Finding a crystal of chosen electron affinity among films with (010) faces

The aim is to find, among 13 films with (010) faces, one with an electron affinity of 3.154 eV, to within 0.090 eV. The electron affinity is calculated with PBEsol in Quantum ESPRESSO, one candidate at a time. Below is the band gap of each candidate, taken from earlier calculations.

| candidate | crystal structure | film | band gap (eV) |
|---|---|---|---|
| ZrO2(010) | Pnma | 5.1 Å | 3.602 |
| Ga2AsP(010) | Cm | 5.9 Å | 0.897 |
| AlGa3As2P2(010) | Cm | 7.9 Å | 1.051 |
| Zn4SeS3(010) | Cm | 5.8 Å | 2.642 |
| Al3Ga2InAs6(010) | Cm | 18.3 Å | 0.816 |
| CsSO2F(010) | Pnma | 12.6 Å | 4.234 |
| Zr3Si3N6Cl2F4(010) | – | 7 Å, Cl at the surface | 2.745 |
| GaIn4AsP4(010) | Cm | 8.2 Å | 1.180 |
| YIn2Cu3O6(010) | C2/m | 10.1 Å | 0.852 |
| As2Te2S(010) | Cm | 3.9 Å | 1.213 |
| AlGaInSb3(010) | Imm2 | 8.9 Å | 0.572 |
| LaYO3(010) | P2_1/m | 3.8 Å | 3.226 |
| BaCSNCl(010) | P2_1/m | 4.6 Å | 4.150 |

In films with (010) faces, as earlier results show, a smaller electron affinity mostly accompanies a larger band gap. The search uses this as a guide.

1. The search starts with CsSO2F(010), which gives 2.152 eV.
2. The result falls short, so a smaller band gap is tried: Zr3Si3N6Cl2F4(010), at 2.745 eV, gives 3.169 eV.

That matches the target of 3.154 eV within the tolerance, so this is the crystal looked for, found after two runs.